Among 9 crystals that contain titanium, one with a formation energy of -2.56 eV/atom, within 0.08 eV/atom, was sought. The formation energy was calculated for one candidate at a time with the unnamed plane-wave code at the r2SCAN level.

For each candidate, the mean nearest-neighbour distance was determined in earlier calculations. These values are listed in the following table.

```
candidate    structure  mean nearest-neighbour distance (Å)
TiRuWC          P6_3mc                               2.2534
MgTiPt2         P4/mmm                               2.7441
Ti3Ni3SiGe2        P-6                               2.4160
ZrTiSn2O6          R3m                               1.9973
SrCaTiPbO6         I-4                               2.0865
TiPdSi           P-62m                               2.5073
Ti4CN3          P4/mmm                               2.1126
HfTi2SnO8           P2                               1.9485
Zr3Ti3C4          P3m1                               2.1829
```

The selection is guided by earlier results for crystals that contain titanium, in which a larger mean nearest-neighbour distance mostly went with a higher formation energy.

Ti4CN3 was calculated first, yielding a formation energy of -1.74 eV/atom.

Since the last result was too high, a candidate with a smaller mean nearest-neighbour distance was taken. For HfTi2SnO8 (1.9485 Å), -3.03 eV/atom was obtained.

Drawing a straight line through the previous two results pointed to a mean nearest-neighbour distance of about 2.0083 Å. Among those left, ZrTiSn2O6 (1.9973 Å) was closest. Its result was -2.54 eV/atom.

This crystal is therefore the one that was sought, and the search is ended.